Using r2SCAN in VASP, I calculate the maximum gap near the Fermi level of 10 point defects in crystals that contain germanium one at a time until one reaches 0.409 eV within 0.100 eV.

The table gives the distance to the site's neighbours of each candidate, taken from earlier calculations.

| candidate | crystal structure | defect | mean distance to neighbours (Å) |
|---|---|---|---|
| NaLiGeTeO6 | R3 | Sn-doped, cell of 40 atoms | 2.06 |
| GeO2 | P3_121 | 16.7% Ga | 1.84 |
| Zr3GeO8 | I-42m | P-doped, cell of 24 atoms | 2.52 |
| Si6Ge | R3m | As-doped, cell of 42 atoms | 2.42 |
| Ba4GeBr4 | P-43m | 25% S | 3.02 |
| Mg4Si2GeSnN8 | P1 | B-doped, cell of 32 atoms | 1.62 |
| Ge3Sn3N8 | C2 | Al-doped, cell of 28 atoms | 1.87 |
| Si2GeSnO8 | Pm | 12.5% Al | 1.91 |
| Mg2SiGeN4 | Pc | 12.5% S | 2.31 |
| Si10GeSn | Cm | Al-doped, cell of 36 atoms | 2.43 |

In earlier results for point defects in crystals that contain germanium, the maximum gap near the Fermi level mostly went down when the distance to the site's neighbours went up. This guides the search.

The first candidate is Si2GeSnO8 with 12.5% Al, with a maximum gap near the Fermi level of 3.169 eV.

The result is above the target. Next is Ba4GeBr4 with 25% S, with a larger distance to the site's neighbours of 3.02 Å, which gives 0.356 eV.

That matches the target of 0.409 eV within the tolerance, and I stop after two runs.